Using MACE with MACE-MPA-0, I determine at which biaxial strain in the (001) plane the mean nearest-neighbour distance of W3MoO12 (Pmm2) is 1.8379 Å, to within 0.0010 Å. The set of settings I can compute is fixed to -2.4, -1.6, -0.8 and 0 %, and no other setting can be checked.

At 0 %, the first calculation yields 1.8672 Å. The last run left the value too high. Given that stretching a crystal usually moves its atoms apart, the next setting should be -0.8 %. With it I get 1.8565 Å. The linear estimate from the last two runs is about -2.19 %. The closest setting is -2.4 %. It gives 1.8381 Å. This is close enough to 1.8379 Å, so no further run is needed.